## Screening films that contain sulfur by their ionisation energy

Among 11 films that contain sulfur, one is sought whose ionisation energy is 6.341 eV within 0.080 eV. Calculations with r2SCAN in the unnamed code are run on one candidate after another. All structures had been relaxed with PBEsol before these calculations.

From earlier calculations, we already know the band gap of every candidate. The table lists them.

```
candidate         crystal structure    film  band gap (eV)
Pb4TeSe2S(110)                 P4mm   6.1 Å            1.4
AlAgS2(11-20)                  P3m1   8.7 Å            1.9
MgZn2CdS4(11-20)               P3m1   3.9 Å            3.4
In2CuAgS4(100)                  I-4   8.4 Å            1.0
ZnS(11-20)                   P6_3mc   5.7 Å            3.2
Pb3TeSeS(11-20)                P3m1   4.3 Å            1.8
TiCdCu2S4(100)                I-42m  10.9 Å            0.9
ReMoTe2S2(110)                 Imm2  10.1 Å            0.2
WPbS4(001)                   I4_1/a  11.6 Å            1.1
VTl2CS(11-20)                 P-6m2   3.5 Å            0.7
Zn5TeSe2S2(010)                Imm2   4.0 Å            2.3
```

Among films that contain sulfur, a larger band gap has mostly gone with a higher ionisation energy in earlier results. That guides the choice here.

1. For In2CuAgS4(100), the first candidate, the calculation gives 5.181 eV.
2. The last result sits below the target. Next comes Zn5TeSe2S2(010), with its larger band gap of 2.3 eV, and it gives 5.388 eV.
3. Since the result is too low, we turn to MgZn2CdS4(11-20), which has a larger band gap (3.4 eV). It gives 6.540 eV.
4. Drawing a straight line through the last two results, the target should lie near a band gap of 3.2 eV. The closest remaining candidate is ZnS(11-20) (3.2 eV), which gave 6.397 eV.

Found it after four runs. The search ends.